Among 14 crystals of space group C2/m, we look for a mean nearest-neighbour distance of 2.3922 Å, within 0.0200 Å. The mean nearest-neighbour distance of each candidate is calculated in turn, with SevenNet-l3i5 in SevenNet 0.13.0. We do know one thing in advance: the mean atomic mass of each candidate, listed below.

| candidate | mean atomic mass (u) |
|---|---|
| Li5SbO5 | 21 |
| ZrTi2VN4 | 37 |
| KTaO3 | 54 |
| Hf2CN | 96 |
| SrRuO3 | 47 |
| CoNiAu2Sn4 | 123 |
| Bi8TeSe3O8 | 108 |
| FeCo2Se4 | 70 |
| In3WMo2O12 | 51 |
| Nb6C5 | 56 |
| CrCo2Se4 | 69 |
| NbO2 | 42 |
| ZrTi5N6 | 35 |
| MgSb2O6 | 40 |

We can use what is known about crystals of space group C2/m. In earlier results, those with a higher mean atomic mass mostly had a larger mean nearest-neighbour distance, and we choose the next candidate accordingly.

1. We start with ZrTi5N6. Its mean nearest-neighbour distance is 2.1084 Å.
2. Since we are below the target, we move to a higher mean atomic mass. The candidate is FeCo2Se4 (70 u), and it gives 2.3901 Å.

That is within the tolerance, so this crystal is the one we wanted.